The question: at which thickness of a film with (100) faces does the minimum direct gap of MgZnO2 (Pmn2_1) reach 2.227 eV, within 0.006 eV? We answer it with PBE calculations in VASP. Only 5, 6.6, 8.3 and 9.9 Å can be used as settings.

Starting at 5 Å gives 2.243 eV. The first run used the setting at one end of the range, and its value came out too high. Only settings on one side remain, so 8.3 Å is next. It gives 2.165 eV. The runs at 5 Å and 8.3 Å lie on opposite sides of the target. A setting between them, 6.6 Å, gives 2.229 eV. That is close enough to 2.227 eV. We stop here.

Below are all the runs from above. They appear in the order in which they were made.

| thickness (Å) | minimum direct gap (eV) |
|---|---|
| 5 | 2.243 |
| 8.3 | 2.165 |
| 6.6 | 2.229 |